Which of 10 crystals of three elements has a minimum direct gap of 3.438 eV, within 0.070 eV? Each candidate is calculated in turn. The calculations use PBE0@PBE in GPAW 26.7.0. Before these calculations, the structures had been relaxed with PBE.

For all candidates, the mean atomic mass is known in advance. The values follow.

```
candidate          mean atomic mass (u)
CsGeI3 (P4/mbm)                   117.2
SnSiO4 (P-3m1)                     35.1
WSnO5 (Pm)                         54.6
SrMg2P2 (P-3m1)                    39.6
CaBe3O4 (Amm2)                     16.4
TlReS4 (I4_1/amd)                  86.5
ZrHfSe4 (I4_1/a)                   97.6
AgBS2 (I-42d)                      45.7
GaInO3 (P6_3/mmc)                  46.5
MgZn5O6 (P3m1)                     37.3
```

Earlier results cover crystals of three elements. In them, a smaller minimum direct gap usually accompanies a higher mean atomic mass. That trend guides which candidate comes next.

The first candidate is CsGeI3. Its minimum direct gap comes out at 1.785 eV. That is too low. The next candidate has a lower mean atomic mass. It is TlReS4, with a mean atomic mass of 86.5 u. It gives 2.528 eV. A straight line through the last two results puts the target at a mean atomic mass of about 48.9 u. Of the remaining candidates, GaInO3 comes nearest, at 46.5 u. It gives 3.756 eV. Drawn straight through the last two results, the line meets the target near 56.9 u in mean atomic mass. WSnO5 comes nearest of the rest, at 54.6 u. The value is 3.453 eV. That is the crystal looked for. No further candidates are needed.